We search 11 crystals that contain germanium for one with a minimum direct gap of 4.48 eV (to within 0.20 eV), calculating candidates one by one with PBE0@PBE in GPAW. We used structures previously relaxed at the PBE level.

We list the known mean atomic mass for each candidate here.

| candidate | structure | mean atomic mass (u) |
|---|---|---|
| Si3GeO8 | C2/m | 23.7 |
| GeSe2 | I-42d | 76.9 |
| GeSn2Te2Se | P3m1 | 107.4 |
| MgCdGe2O4 | Pm | 43.2 |
| SiGe | wurtzite | 50.4 |
| SiGe3O8 | Cmmm | 31.2 |
| GeSn3O8 | C2/m | 46.4 |
| GePN3 | Amm2 | 29.1 |
| Ge2SnN4 | R3m | 45.7 |
| Rb2GeS3 | C2/m | 56.6 |
| Si2GeN4 | Pm | 26.4 |

In earlier results for crystals that contain germanium, candidates with a higher mean atomic mass were mostly those with a smaller minimum direct gap. This informs which one we try next.

Starting with SiGe, we obtain a minimum direct gap of 1.59 eV.

Since the value falls short, we try Si3GeO8, whose mean atomic mass is lower at 23.7 u. It gives 6.31 eV.

A linear estimate from the last two points suggests a mean atomic mass near 34.1 u. Of those left, SiGe3O8, at 31.2 u, comes closest and yields 4.48 eV.

That matches the target of 4.48 eV, so this is the crystal sought.